**Searching crystals of space group I-4m2 for a target minimum direct gap**

Question: which of 15 crystals of space group I-4m2 reaches a minimum direct gap of 3.56 eV, within 0.10 eV? I answer it one calculation at a time, with PBE0 in VASP 6.6.1. The geometries come from an earlier PBEsol relaxation.

Each candidate with its known mean atomic mass:

| candidate | mean atomic mass (u) |
|---|---|
| Hg5Te3Se2 | 154.37 |
| Ga3SbAs2 | 80.13 |
| In3SbAs2 | 102.68 |
| Sc2AlInN4 | 35.97 |
| In2CuSbS2 | 79.84 |
| Ga2InB2N5 | 34.59 |
| Zn3Se2S | 64.36 |
| Ga3AsP2 | 57.67 |
| Al2GaSb3 | 81.49 |
| ZrHfSi2Se8 | 79.80 |
| MgHg4Se5 | 122.15 |
| Al3SbAs2 | 58.76 |
| YSc2InN4 | 43.71 |
| AlGa4SbAs4 | 72.73 |
| AlB2As3 | 45.56 |

Previous results for crystals of space group I-4m2 link mean atomic mass and minimum direct gap. Those with a higher mean atomic mass mostly have a smaller minimum direct gap, and I choose on that basis.

First candidate: In2CuSbS2. Result: 1.02 eV.

Too low a result was obtained, and the next candidate, Ga2InB2N5, was picked for its lower mean atomic mass of 34.59 u. Its result is 3.67 eV.

A straight line through the last two results puts the target at a mean atomic mass of about 36.47 u. Of those left, Sc2AlInN4 comes nearest, at 35.97 u. It gives 3.52 eV.

This crystal meets the target. Done after three runs.